The task is to find, among 12 crystals that contain hafnium, one with a formation energy within 0.10 eV/atom of -0.74 eV/atom. Each candidate requires a separate PBEsol calculation in VASP 6.6.1.

Known mean atomic mass of the candidates:

```json
[
  {"candidate": "Hf3Si2Ge2SnO16 (P1)", "mean atomic mass (u)": 46.32},
  {"candidate": "MgZrHfO5 (Amm2)", "mean atomic mass (u)": 46.75},
  {"candidate": "Zr2HfSnSe2O6 (Fmm2)", "mean atomic mass (u)": 61.13},
  {"candidate": "Zr2HfCrF12 (R-3m)", "mean atomic mass (u)": 40.06},
  {"candidate": "Hf3W5N8 (Pmm2)", "mean atomic mass (u)": 97.92},
  {"candidate": "ScHfW2Mo2 (Imm2)", "mean atomic mass (u)": 130.50},
  {"candidate": "HfNb2WN4 (Pmm2)", "mean atomic mass (u)": 75.52},
  {"candidate": "Hf5TaC4 (P-3m1)", "mean atomic mass (u)": 112.14},
  {"candidate": "HfNb3Si4 (Pmmm)", "mean atomic mass (u)": 71.19},
  {"candidate": "HfSnO3 (cubic perovskite)", "mean atomic mass (u)": 69.04},
  {"candidate": "Hf5SiN8 (F-43m)", "mean atomic mass (u)": 73.76},
  {"candidate": "ZrHfSnSe6 (P3m1)", "mean atomic mass (u)": 95.81}
]
```

Rule from earlier results, limited to crystals that contain hafnium: a higher mean atomic mass mostly goes with a higher formation energy. This rule guides the choice.

MgZrHfO5 is calculated first. Its formation energy is -3.38 eV/atom. The result falls short of the target. The next candidate has a higher mean atomic mass: Hf5TaC4 (112.14 u), giving -0.74 eV/atom. With -0.74 eV/atom, Hf5TaC4 meets the target of -0.74 eV/atom after two runs.